Using Quantum ESPRESSO with PBEsol, candidates from 13 crystals of space group R-3 are calculated one by one until the mean nearest-neighbour distance matches 2.58 Å within 0.04 Å.

For every candidate, the mean atomic mass is already available:

| candidate | mean atomic mass (u) |
|---|---|
| VAuO3 | 59 |
| Sr2TaBiO6 | 66 |
| VInO3 | 43 |
| HfCdB2O6 | 41 |
| La2ScAlO6 | 45 |
| LaScB2O6 | 30 |
| Na3YCl6 | 37 |
| LiBiF6 | 41 |
| LiNbF6 | 27 |
| AlGaSe3 | 67 |
| Ba2LaRuO6 | 61 |
| AlGa3O6 | 33 |
| Li2NbBiSe6 | 79 |

In earlier results for crystals of space group R-3, crystals with a higher mean atomic mass mostly show a larger mean nearest-neighbour distance. That is the rule used here to select candidates.

The first candidate is LaScB2O6, with a mean nearest-neighbour distance of 1.56 Å. The result is too low, so the search moves to a higher mean atomic mass. For Li2NbBiSe6, with 79 u, the value is 2.60 Å. The search among the candidates therefore ends with this crystal, whose result lies within the tolerance.